Which biaxial strain in the (0001) plane brings the minimum direct gap of GaBP2 (P3m1) to 1.23 eV, give or take 0.01 eV? The answer comes from rSCAN calculations in VASP 6.6.1. All structures were first relaxed with PBEsol, and these relaxed structures were used here. At present, the runs are limited to -0.5, 0, +0.5 and +1 %.

Starting at 0 % gives a value of 1.28 eV. The value is above the target. With only one run, the direction is not yet known, so +1 % is tried next and gives 1.18 eV.

Following a straight line through the last two points, the target should be reached near +0.50 %. At +0.5 %, the closest available setting, the result is 1.23 eV. That result is close enough to 1.23 eV, and the search stops after three runs.